This search aims to find which of 11 crystals of space group P-6m2 reaches a shear modulus of 180.9 GPa, to within 3.0 GPa. The calculations use PET-OMat-S in UPET 0.3.1, one crystal after another. What earlier calculations tell us about the mean nearest-neighbour distance of the candidates is summarised in this table.

| candidate | mean nearest-neighbour distance (Å) |
|---|---|
| BaLu2Zr | 3.312 |
| Cr2AsP | 2.446 |
| MnFe4CoPt2 | 2.534 |
| Cr3Fe3Ge2 | 2.515 |
| Fe2SiGe | 2.409 |
| Sr2AgAuAs2 | 2.877 |
| RbTl6Au4 | 3.046 |
| Eu3BiP | 2.984 |
| Cr3Fe3Sn2 | 2.495 |
| LaZnAg | 2.931 |
| TaCr5N6 | 2.049 |

Among crystals of space group P-6m2, the mean nearest-neighbour distance and the shear modulus tend to move in opposite directions in earlier results, so a larger mean nearest-neighbour distance points to a lower shear modulus. This helps decide where to look.

The search starts with LaZnAg, which gives 16.9 GPa. Being too low, the result points towards a smaller mean nearest-neighbour distance, so TaCr5N6 is tried next. Its mean nearest-neighbour distance is 2.049 Å, and it yields 179.1 GPa. This result is close enough to the target of 180.9 GPa, which makes this crystal the one sought.